To settle which biaxial strain in the (0001) plane yields an in-plane stress of 4.6 GPa for TaWMoN3 (R3), within 1.0 GPa, a series of optB88-vdW calculations was run in VASP. Runs are available at -1.5, -0.75, +0.75 and +1.5 % and at no other settings.

The first run, at -1.5 %, gives -10.7 GPa.

It is known that more stretching needs more tensile stress. Since the value found so far is too low, the search shifts accordingly to +0.75 %, where the result is 4.8 GPa.

This result is close enough to the target of 4.6 GPa, and the search stops.

To reach exactly 4.6 GPa, interpolation between the runs points to about +0.721 %.